The aim is to find the strain along [11-20] under uniaxial stress at which ZnS (P6_3mc) has a volume per atom of 19.749 Å³, to within 0.020 Å³. Each run uses PET-MAD-S 1.6 in UPET 0.3.1. The accessible settings are limited to -2, -1, 0, +1 and +2 %.

A first calculation at 0 % yields 19.602 Å³.

It is established that stretching a crystal usually gives it more volume. With the value so far too low, the search continues at +2 %. The result is 19.756 Å³.

With the target at 19.749 Å³, the result falls within the tolerance. The search therefore stops.